The task was to find the strain along [001] under uniaxial stress that brought the minimum direct gap of WMo3Te8 (Imm2) to 0.993 eV, within 0.002 eV. Each run was a PBE calculation done in CP2K. Before these calculations, the crystal structures had been relaxed with rev-vdW-DF2. We restricted ourselves to 0, +1.2, +2.4 and +3.6 %, because no calculations could be carried out at any other setting.

We began with a run at 0 %, which gave 0.998 eV. We had started at one end of the range, and the result there was already too high. Because no setting lay further out on that side, the search could only continue in the other direction. The next run used +2.4 % and returned 0.920 eV. The runs at 0 % and +2.4 % bracketed the target. We picked +1.2 % between them and got 0.992 eV. This met the target of 0.993 eV within the tolerance, so we stopped.